## Exercise: finding a target elastic constant C13 among crystals that contain nitrogen

Which of 11 crystals that contain nitrogen has an elastic constant C13 of 40 GPa, to within 8 GPa? The elastic constant C13 is calculated for one candidate at a time, with MACE-MPA-0 in MACE.

The table below lists the volume per atom of every candidate, taken from earlier calculations.

| candidate | structure | volume per atom (Å³) |
|---|---|---|
| Ti2BrN | P-6m2 | 13.87 |
| Cs2Zn3SeN2 | P6/mmm | 29.88 |
| Ti4CN3 | P-3m1 | 9.92 |
| TaW5N6 | P3m1 | 11.92 |
| YSc2AlN4 | R-3m | 11.56 |
| TiMo3N4 | P-3m1 | 9.94 |
| Hf2Ta3N5 | R-3m | 11.20 |
| Ta2MoN3 | P3 | 11.13 |
| Y2ScAlN4 | R3m | 12.38 |
| HfVCrN3 | I4mm | 10.11 |
| GaInAsN | R3m | 19.49 |

To guide the choice, we rely on earlier results for crystals that contain nitrogen: where the volume per atom is larger, the elastic constant C13 is mostly lower.

For Cs2Zn3SeN2, the first candidate, the calculated elastic constant C13 is 2 GPa.

Too low. A smaller volume per atom should help, so GaInAsN is next, with a volume per atom of 19.49 Å³. It gives 42 GPa.

The target of 40 GPa is met within the tolerance, so this is the crystal we wanted.